Search among 9 crystals that contain strontium for a bulk modulus of 131 GPa within 4 GPa, calculating one candidate at a time with PET-MAD-S 1.6 in UPET.

Volume per atom for each candidate, from earlier calculations:

| candidate | volume per atom (Å³) |
|---|---|
| SrBi3 (Cu3Au type) | 32.149 |
| SrSi2 (Pnma) | 25.788 |
| SrAgBiSe3 (P2_1/m) | 27.622 |
| SrB6 (Pm-3m) | 10.478 |
| K5BaSrSb3 (I-4m2) | 43.214 |
| SrLi2CdSb2 (Pmc2_1) | 26.437 |
| Sr3CdF8 (C2/m) | 15.343 |
| Rb4SrMgZn2F12 (I4/mmm) | 15.279 |
| BaSrVGaO6 (F-43m) | 11.866 |

Among crystals that contain strontium, a larger volume per atom has mostly gone with a lower bulk modulus in earlier results. The choice follows this.

1. Run 1 is K5BaSrSb3, with bulk modulus at 16 GPa.
2. That is too low, so the next candidate has a smaller volume per atom: Rb4SrMgZn2F12, with 15.279 Å³. It gives 65 GPa.
3. The result is too low, so SrB6 follows, its volume per atom smaller at 10.478 Å³. Result 132 GPa.

That meets the target. The search ends with this crystal after three runs.